The pressure at which the band gap of InP (wurtzite) reaches 1.26 eV, within 0.01 eV, is sought by calculations with HSE06@PBE in GPAW. Before these calculations, the structures were relaxed with PBE. The available settings are limited to 0, 0.5, 1 and 1.5 GPa.

At 0 GPa, a value of 1.14 eV is obtained in the first run.

The first run was made at one end of the available settings, and its value was too low. Only settings on one side remain, so 1 GPa was run next. It gave 1.24 eV.

The change was in the right direction but too small. A further step to 1.5 GPa is made and gives 1.29 eV.

Between the adjacent settings 1 GPa and 1.5 GPa the result passes 1.26 eV, but neither run is within the tolerance. The search therefore ends with no setting found. 1.24 eV, for 1 GPa, is the closest value, and a straight line between the two results reaches 1.26 eV at about 1.20 GPa.